Our goal is a crystal with an ionisation energy of 4.93 eV, allowing 0.07 eV either way. There are 12 films with (110) faces to choose from, and each calculation, done with PBEsol in VASP 6.6.1, covers one of them.

For each candidate, the mean nearest-neighbour distance is known from earlier calculations and is shown in the table.

| candidate | crystal structure | film | mean nearest-neighbour distance (Å) |
|---|---|---|---|
| SnS(110) | Pnma | 7.5 Å | 2.602 |
| InAs(110) | – | 9 Å, As at the surface | 2.620 |
| BC2N(110) | P222_1 | 10.2 Å | 1.493 |
| LiInO2(110) | I4_1/amd | 9.2 Å | 2.005 |
| BaTe(110) | rock salt | 19.7 Å | 3.420 |
| WSnTe2S2(110) | Imm2 | 10.7 Å | 2.513 |
| BaS(110) | rock salt | 11.2 Å | 3.079 |
| Sr2InPO6(110) | Fm-3m | 5.4 Å | 1.799 |
| In2AsP(110) | I-42d | 4.2 Å | 2.518 |
| MgSiP2(110) | I-42d | 16.2 Å | 2.299 |
| ZrCoBi(110) | half-Heusler | 8.7 Å | 2.527 |
| HfC(110) | zinc blende | 3.5 Å | 2.052 |

This trend holds for films with (110) faces in earlier results: a larger mean nearest-neighbour distance mostly comes with a lower ionisation energy. It helps us decide which candidate to try. Our first calculation is for BaTe(110), and it gives an ionisation energy of 3.96 eV. Being below the target, the result points to a smaller mean nearest-neighbour distance. For InAs(110) (mean nearest-neighbour distance 2.620 Å), the calculation gave 4.92 eV. The result is close enough, so the search can stop here with this crystal.